We look for the biaxial strain in the (001) plane at which CoCu6Pt (P4/mmm) has a density of 10.664 g/cm³, within 0.005 g/cm³, and run PET-OMat-S calculations in UPET to find it. Only 0, +0.8, +1.6 and +2.4 % are available as settings for the runs.

We begin with 0 %, which gives 10.765 g/cm³. So far the result is too high. We know that stretching a crystal usually lowers its density, so the next run uses +0.8 % and gives 10.725 g/cm³. We keep going the same way and try +1.6 %, which gives 10.694 g/cm³. A straight line through the last two runs reaches the target at about +2.37 %. The nearest available setting is +2.4 %, which gives 10.667 g/cm³. The result falls within the tolerance, and we stop after four runs.